This search aims to find the biaxial strain in the (010) plane at which PbZrO3 (Amm2) attains a mean nearest-neighbour distance of 2.110 Å, to within 0.001 Å, using PET-OMat-S calculations in UPET 0.3.1. Runs were possible at -1.6, -0.8, 0, +0.8 and +1.6 % and at no other settings, which limits the question to these points.

The search opens with a run at 0 %, which gives 2.113 Å.

The value so far was too high. Because stretching a crystal usually moves its atoms apart, the next run used −0.8 %, which gave 2.110 Å.

The result falls within the tolerance, which ends the search after two runs.